**Matching a desired effective hole mass within a set of crystals that contain bismuth**

The question here is which of 8 crystals that contain bismuth has an effective hole mass of 0.30 mₑ, within 0.06 mₑ. The effective hole mass is calculated with LDA in SIESTA, one candidate at a time. Before these calculations, all structures were relaxed with PBE. Earlier calculations give the band gap for every candidate, as listed in the following table.

\begin{tabular}{lr}
\hline
candidate & band gap (eV) \\
\hline
TaSn2BiO6 (Fm-3m) & 0.45 \\
KZr2BiO6 (C2/m) & 2.94 \\
TaPb2BiO6 (Fm-3m) & 0.74 \\
BaSrMg4Bi4 (P-3m1) & 0.36 \\
Rb2Al2BiSbO7 (P3m1) & 3.14 \\
Bi3AsO7 (P-1) & 1.89 \\
KSn2BiO6 (Amm2) & 0.55 \\
Li2NbBiO6 (R-3) & 1.11 \\
\hline
\end{tabular}

The choice is guided by a trend seen in earlier results for crystals that contain bismuth: a larger band gap mostly comes with a larger effective hole mass.

The first candidate is KSn2BiO6, and its effective hole mass comes out as 1.63 mₑ. The value lies above the target, so the next candidate should have a smaller band gap. We choose BaSrMg4Bi4 (0.36 eV) and obtain 0.08 mₑ. From a linear estimate based on the last two candidates, a band gap of about 0.39 eV should meet the target. The nearest remaining crystal is TaSn2BiO6, with 0.45 eV, and its result is 0.34 mₑ. TaSn2BiO6 meets the target with 0.34 mₑ, after three runs in total.